Which of 10 crystals of space group Pmm2 that contain rhenium reaches a lattice parameter a of 2.738 Å? A deviation of up to 0.020 Å is accepted. The candidates are calculated one after the other, using PBEsol in VASP.

The following table gives each candidate with its mean atomic mass, known beforehand.

```
candidate  mean atomic mass (u)
Ir5Re3                      190
Ru5Re3                      133
NbRe2WP4                     97
ReMoO6                       47
Co5Re3                      107
Rh5Re3                      134
NbReP2                       85
Re3Mo                       164
ReWP2                       108
Pd5Re3                      136
```

Earlier results cover crystals of space group Pmm2 that contain rhenium. Within this group, the lattice parameter a is mostly smaller when the mean atomic mass is higher. This trend guides the next choice.

1. First, ReWP2 is tried. Its lattice parameter a is 3.124 Å.
2. Too high. The next pick is Re3Mo, whose mean atomic mass is higher, at 164 u. It gives 2.759 Å.
3. Since the value is too high, Ir5Re3 follows. Its mean atomic mass of 190 u is higher. The calculation gives 2.734 Å.

This is the crystal looked for. The search concludes.